Here we search 9 crystals that contain lithium for a volume per atom of 22.52 Å³, allowing 0.80 Å³ either way. Every calculation is a PET-MAD-S 1.6 run in UPET, made for one candidate before moving on.

The known mean atomic masses of the candidates are these.

| candidate | mean atomic mass (u) |
|---|---|
| NaLiGa2Te4 (I-4) | 84.97 |
| LiFeP (P4/nmm) | 31.25 |
| LiHgC12 (P6/mmm) | 25.12 |
| Na6LiCuS4 (C2/m) | 28.06 |
| Li2MoGeO6 (R-3) | 27.85 |
| Li4AgCl5 (R-3m) | 31.29 |
| Li4AgI5 (I4/mmm) | 77.01 |
| Na5LiBr2Cl4 (C2) | 35.29 |
| RbLiGe2 (Imm2) | 59.42 |

For crystals that contain lithium, earlier results indicate that the volume per atom is mostly larger where the mean atomic mass is higher. We let this steer the search.

The first candidate is Li4AgI5, whose volume per atom comes out at 27.34 Å³.

Too high, so a lower mean atomic mass is wanted. We take RbLiGe2 (59.42 u), which yields 41.28 Å³.

The result for RbLiGe2 moved away from the target, against the rule of thumb, so the mean atomic mass is not all that counts. The search goes on. To bring the value down, we move to LiHgC12, whose mean atomic mass of 25.12 u is lower. Its result is 12.29 Å³.

The straight line through the last pair of results reaches the target at a mean atomic mass of about 37.22 u. We therefore take Na5LiBr2Cl4, whose mean atomic mass is 35.29 u, and find 22.60 Å³.

This is the crystal we were looking for, so the search ends here.